# Finding a target effective electron mass among crystals of space group Imm2

Among 10 crystals of space group Imm2, which one has an effective electron mass of 0.39 mₑ (within 0.02 mₑ)? We compute candidates singly with GLLB-SC in GPAW 26.7.0. The calculations start from structures already relaxed with PBEsol.

The table below lists the minimum direct gap for each candidate, taken from earlier calculations.

| candidate | minimum direct gap (eV) |
|---|---|
| SiC3 | 1.633 |
| ZnSiO3 | 4.640 |
| Al2InAs3 | 2.099 |
| Si3GeSn2 | 0.452 |
| Si4GeSn | 0.623 |
| ZnCdHgTe3 | 0.779 |
| B3P2N | 1.446 |
| Ga5SbAs4 | 0.350 |
| Zn5TeSe2S2 | 1.749 |
| CaHfAl2O6 | 7.159 |

For crystals of space group Imm2, earlier results link a larger minimum direct gap mostly to a larger effective electron mass. We pick candidates with this in mind. A first calculation for Si4GeSn yields 0.29 mₑ. We need a larger minimum direct gap and take B3P2N, with 1.446 eV. It returns 0.36 mₑ. A linear estimate from the last two results suggests a minimum direct gap of roughly 1.799 eV. The closest remaining candidate is Zn5TeSe2S2 (1.749 eV), which yields 0.14 mₑ. Contrary to the rule, Zn5TeSe2S2 lands further from the target, so other factors besides the minimum direct gap matter. We continue. Since the value is too low, we choose Al2InAs3, with a larger minimum direct gap of 2.099 eV, and obtain 0.10 mₑ. Al2InAs3 goes against the rule of thumb and moves away from the target. The minimum direct gap alone does not decide, and we go on. We need a larger minimum direct gap and take ZnSiO3, with 4.640 eV. It returns 0.39 mₑ. This meets the target 0.39 mₑ, so this crystal is the one we look for. The search ends after five runs.